Here the question is which crystal among 10 crystals that contain gallium reaches a band gap of 4.63 eV, within 0.20 eV. We calculate the band gap candidate by candidate with mBJ in VASP 6.6.1. The crystal structures used here had been relaxed beforehand with PBEsol.

For each candidate we already know the mean atomic mass, as listed below.

| candidate | structure | mean atomic mass (u) |
|---|---|---|
| Sc3GaInN5 | Cm | 38.94 |
| Ga2O3 | C2/m | 37.49 |
| YGaO3 | P3m1 | 41.33 |
| LiGaO2 | R-3m | 27.17 |
| GaInAs2 | P-4m2 | 83.60 |
| Ga3As2P | P3m1 | 65.00 |
| GaAl3N4 | Pm | 25.84 |
| GaBN2 | P3m1 | 27.14 |
| Y3Al2GaIn2N8 | Cm | 45.76 |
| GaInSbAs | Pmm2 | 95.31 |

Since earlier results for crystals that contain gallium show that those with a higher mean atomic mass mostly have a smaller band gap, we let the mean atomic mass guide our choice.

As a first candidate we take GaInAs2, which gives 0.86 eV. Too low. A crystal with a lower mean atomic mass should bring us closer, so we try Sc3GaInN5 with 38.94 u, which gives 2.01 eV. That falls short of the target, so we move to GaBN2, which has a lower mean atomic mass of 27.14 u. The calculation gives 4.22 eV. Because the value is below the target, we look for a lower mean atomic mass and take GaAl3N4 (25.84 u). Its result is 4.66 eV. The search among the crystals is complete, since this one meets the target of 4.63 eV.